## Search among crystals that contain gallium for a set longitudinal speed of sound

The aim is to find which of 10 crystals that contain gallium has a longitudinal speed of sound of 6.4 km/s, to within 0.1 km/s. The longitudinal speed of sound is calculated for one candidate at a time with SevenNet-l3i5 in SevenNet 0.13.0.

For each candidate, the mean atomic mass is known in advance:

```
candidate          mean atomic mass (u)
GaCuS2 (P3m1)                     49.35
NbGaO4 (P2_1/c)                   37.77
GaInAs2 (P3m1)                    83.60
YAlGa4N6 (Cm)                     39.90
ScGaSi2O7 (C2)                    25.71
GaIn3N4 (P3m1)                    58.78
Al2Ga4PN5 (P1)                    36.16
Al5Ga3Au4 (P-43m)                 94.33
ScGaIn2O6 (P-6m2)                 44.03
Lu2GaInO6 (R3)                    63.05
```

For crystals that contain gallium, previous results suggest that the longitudinal speed of sound is mostly lower when the mean atomic mass is higher, and the candidates are chosen with this in mind.

The search starts with GaCuS2, which gives 4.9 km/s. The value is below the target. The next candidate has a lower mean atomic mass: ScGaSi2O7, at 25.71 u, which gives 8.0 km/s. Drawing a straight line through the two latest results gives a mean atomic mass of about 37.91 u. NbGaO4, with 37.77 u, is the nearest of those remaining and gives 7.4 km/s. Too high, so ScGaIn2O6 is chosen next for its higher mean atomic mass of 44.03 u. Its result is 6.4 km/s. This is the crystal that matches 6.4 km/s, so the search finishes here.